**Strain along [0001] under uniaxial stress and the mean nearest-neighbour distance of NbVBC (R3m)**

The strain along [0001] under uniaxial stress is sought at which the mean nearest-neighbour distance of NbVBC (R3m) comes to 2.1585 Å, to within 0.0004 Å. Runs use r2SCAN+rVV10 with VASP 6.6.1. The answer is limited to the computed settings, which are 0, +1, +2 and +3 %.

A first calculation at 0 % yields 2.1555 Å.

So far the value is too low. It is known that stretching a crystal usually moves its atoms apart. Accordingly +1 % is tried next and yields 2.1583 Å.

The result meets the target of 2.1585 Å within the tolerance. The search is complete.